A computational search of sheets that contain selenium for a specified minimum direct gap

Using PBE+D3(BJ) in VASP 6.6.1, we calculate the minimum direct gap of 11 sheets that contain selenium in sequence until one reaches 1.805 eV within 0.050 eV. Previous calculations provide the following values of mean nearest-neighbour distance for the candidates:

| candidate | form | mean nearest-neighbour distance (Å) |
|---|---|---|
| Pt2SnSe3S3 | 2 layers | 2.450 |
| Sb4Te5Se | single layer | 2.993 |
| WTeSe | parallel, Se over a hollow | 2.607 |
| Sb2TeSeS | turned 180°, Te over Sb | 2.855 |
| PtTeSe | single layer | 2.596 |
| Sb2TeSe2 | parallel, Se over Te | 2.904 |
| In6Te2Se3S | 2 layers | 2.666 |
| Pt2Sn2SeS7 | single layer | 2.456 |
| TeSeO6 | 2 layers | 1.860 |
| Bi3AsSe6 | 2 layers | 2.785 |
| GaSbSe2S | turned 180°, Se over Sb | 2.626 |

Guided by earlier results for sheets that contain selenium, in which the minimum direct gap is mostly smaller where the mean nearest-neighbour distance is larger, the search proceeds accordingly. The search begins with Sb4Te5Se. Its calculated minimum direct gap is 0.863 eV. The value is too low. Next comes Pt2Sn2SeS7, with a smaller mean nearest-neighbour distance of 2.456 Å, giving 1.834 eV. After two runs, this crystal is identified as the one sought.